### Controlling the volume per atom of CdNiSe2 (R3m) by biaxial strain in the (0001) plane

For CdNiSe2 (R3m), we seek the biaxial strain in the (0001) plane at which the volume per atom comes to 23.94 Å³ within 0.03 Å³, using PET-OMat-S calculations in UPET. Calculations are available only at -0.8, 0, +0.8 and +1.6 %, so the answer must be chosen from these settings.

Starting at +1.6 % gives 24.17 Å³. Because stretching a crystal usually gives it more volume, a value that is too high calls for a move to 0 %. That setting gives 23.76 Å³. A linear estimate from the last two results puts the target at about +0.70 %, so the run is made at +0.8 %, the closest setting available, and gives 23.96 Å³. This meets the target of 23.94 Å³ within the tolerance, and no further runs are needed.